Selecting one of the crystals that contain magnesium by its effective electron mass

The problem is to find which of 13 crystals that contain magnesium has an effective electron mass of 0.39 mₑ, within 0.01 mₑ. The effective electron mass is calculated with LDA in SIESTA, for one candidate at a time. We begin from the values of minimum direct gap found in earlier calculations, which are given for each candidate in the table.

| candidate | structure | minimum direct gap (eV) |
|---|---|---|
| Mg2Cd2TeSe3 | P3m1 | 0.96 |
| MgPb2S3 | Pmn2_1 | 0.85 |
| Mg4HfSiO8 | F-43m | 4.47 |
| MgAlInO4 | R3m | 2.92 |
| MgAgHBr2 | Pmmm | 2.31 |
| Na2MgSe2 | Ibam | 2.08 |
| MgS | rock salt | 3.82 |
| MgCd2S3 | Pmn2_1 | 1.62 |
| MgZn3S4 | Pmm2 | 2.50 |
| MgZnS2 | P3m1 | 2.57 |
| MgZnGe2O6 | R3 | 3.13 |
| Mg3TeSeS | Imm2 | 2.12 |
| MgHgS2 | R3m | 0.81 |

Earlier results for crystals that contain magnesium show that those with a larger minimum direct gap mostly have a larger effective electron mass as well. This guides the choice of the next candidate.

The search starts at MgS, whose calculated effective electron mass is 0.32 mₑ. The value lies below the target, which points to a crystal with a larger minimum direct gap. For Mg4HfSiO8, with 4.47 eV, the result is 0.39 mₑ. This meets the requirement, and the search is complete after two runs.